**Finding a target maximum zone-centre phonon frequency without LO shift among crystals that contain hafnium**

Among 9 crystals that contain hafnium, we look for one whose maximum zone-centre phonon frequency without LO shift equals 95 cm⁻¹ within 20 cm⁻¹. VASP calculates the maximum zone-centre phonon frequency without LO shift at the SCAN level for one candidate at a time.

Earlier calculations supply the volume per atom for every candidate. The table collects these values.

| candidate | structure | volume per atom (Å³) |
|---|---|---|
| HfN | rock salt | 11.351 |
| HfC | zinc blende | 15.570 |
| HfSnO3 | P4mm | 13.848 |
| HfTa | P4/mmm | 19.438 |
| HfRu | CsCl type | 16.433 |
| HfTiPb2O6 | Fm-3m | 12.884 |
| HfNiSi | half-Heusler | 15.576 |
| HfC | rock salt | 12.281 |
| HfO2 | P4_2/nmc | 10.871 |

Within crystals that contain hafnium, a larger volume per atom mostly means a lower maximum zone-centre phonon frequency without LO shift, as earlier results show. This trend steers the selection. The first calculation, for HfN, returns a maximum zone-centre phonon frequency without LO shift of 497 cm⁻¹. Above target. Next comes HfNiSi, with a larger volume per atom (15.576 Å³), and the result is 309 cm⁻¹. To bring the value down, we pick a crystal with a larger volume per atom, HfTa at 19.438 Å³. It gives 94 cm⁻¹. The result lies within the tolerance, so this is the crystal we look for, found after three runs.